# The density of states near the Fermi level of crystals that contain barium and a search for a chosen value

Among 9 crystals that contain barium, I searched for the one whose density of states near the Fermi level is 0.304 states/eV per atom, with a tolerance of 0.010 states/eV per atom. I calculated the density of states near the Fermi level for each candidate in turn using WC in SIESTA 5.4.2. All structures were taken from an earlier relaxation with PBEsol. The candidates and their known mean atomic mass are given in the following table.

```
candidate	structure	mean atomic mass (u)
BaCrSb2	I4/mmm	108
BaCoSO	Cmcm	61
Ba2VGeS6	P-3m1	59
BaFeO3	P6_3/mmc	48
Ba2TiFeO6	P4/mmm	47
BaLi2Ga2	I4/mmm	58
BaCoO3	P6_3/mmc	49
Ba2CuWO6	Fm-3m	62
BaFe2AsP	I4mm	71
```

For crystals that contain barium, earlier results suggest that the density of states near the Fermi level is mostly higher when the mean atomic mass is higher. I used this rule to pick candidates.

I started with Ba2CuWO6, which gave 0.395 states/eV per atom. Because the result was too high, I looked for a lower mean atomic mass and chose BaCoO3 at 49 u. I got 0.457 states/eV per atom. For BaCoO3, the value went in the wrong direction, which shows that the mean atomic mass alone does not decide the result. I kept on with the search. Because the result was too high, I looked for a lower mean atomic mass and chose Ba2TiFeO6 at 47 u. I got 0.156 states/eV per atom. Since the result was below the target, I moved to a higher mean atomic mass and tried BaFeO3 (48 u), which gave 0.297 states/eV per atom. This crystal is the one I was looking for, so the search ended there.